I searched for the biaxial strain in the (0001) plane at which the band gap of WMoS4 (P-6m2) comes to 0.795 eV, with a tolerance of 0.003 eV, running PBE in GPAW. Before these calculations, the geometries had already been relaxed with PBE+D3(BJ). I can only run the calculations at 0, +0.5, +1 and +1.5 %, so the answer has to come from one of those settings.

First I tried 0 %. That gives 0.802 eV. With the first run placed at one end of the range of settings and its result too high, all remaining candidates lie on a single side. Among them, +0.5 % comes next, and it gives 0.795 eV. This is close enough to 0.795 eV, so no further runs were needed.